# Finding the share of Si replaced by Ge that gives SiO2 (Fd-3m) a target volume per atom

The goal is the share of Si replaced by Ge that brings the volume per atom of SiO2 (Fd-3m) to 18.84 Å³, within 0.20 Å³. We calculate with rigid-ion Morse in LAMMPS. For this question, the data set offers runs at 0, 25, 50, 75 and 100 % and nowhere else.

The first run, at 0 %, gives 17.01 Å³. The search opens at the extreme setting, and the result falls short of the target. Settings on one side are all that is left, and the next run, at 50 %, yields 18.86 Å³. This meets the target. The answer is 50 %, which gives 18.86 Å³. Interpolated between the runs, exactly 18.84 Å³ corresponds to about 49.5 %.